# Finding a crystal with a set ionisation energy among films with (11-20) faces

We searched 11 films with (11-20) faces for one with an ionisation energy of 4.850 eV (within 0.080 eV). Candidates were calculated one after another with HSEsol in the unnamed code. We did not relax the structures again. They had been relaxed earlier with PBEsol. The table below lists the band gap of each candidate, taken from earlier calculations.

```json
[
  {"candidate": "Zn3Hg2S5(11-20)", "crystal structure": "R3m", "film": "7.8 Å", "band gap (eV)": 2.4},
  {"candidate": "Al2TeC(11-20)", "crystal structure": "R3m", "film": "5.4 Å", "band gap (eV)": 0.8},
  {"candidate": "AlInSbAs(11-20)", "crystal structure": "P3m1", "film": "13.0 Å", "band gap (eV)": 1.4},
  {"candidate": "MgZn3O4(11-20)", "crystal structure": "R3m", "film": "8.1 Å", "band gap (eV)": 3.2},
  {"candidate": "Al4SbAsP2(11-20)", "crystal structure": "R3m", "film": "8.0 Å", "band gap (eV)": 1.4},
  {"candidate": "Ga2In3As2P3(11-20)", "crystal structure": "R3m", "film": "8.2 Å", "band gap (eV)": 1.7},
  {"candidate": "Al3InSb3As(11-20)", "crystal structure": "R3m", "film": "17.3 Å", "band gap (eV)": 0.9},
  {"candidate": "GaAlP2(11-20)", "crystal structure": "R3m", "film": "5.8 Å", "band gap (eV)": 1.0},
  {"candidate": "Pb5TeSeS3(11-20)", "crystal structure": "R3m", "film": "6.4 Å", "band gap (eV)": 1.0},
  {"candidate": "Y3AlN4(11-20)", "crystal structure": "R-3m", "film": "6.7 Å", "band gap (eV)": 1.9},
  {"candidate": "Mg2Zn2CdS5(11-20)", "crystal structure": "R3m", "film": "5.9 Å", "band gap (eV)": 3.6}
]
```

The choice followed earlier results for films with (11-20) faces, in which a larger band gap was mostly accompanied by a higher ionisation energy.

1. First calculated was GaAlP2(11-20), with an ionisation energy of 6.042 eV.
2. The value was above the target. We moved to a smaller band gap and took Al2TeC(11-20) (0.8 eV), which gave 4.800 eV.

That matched the target of 4.850 eV, and no further crystals were checked.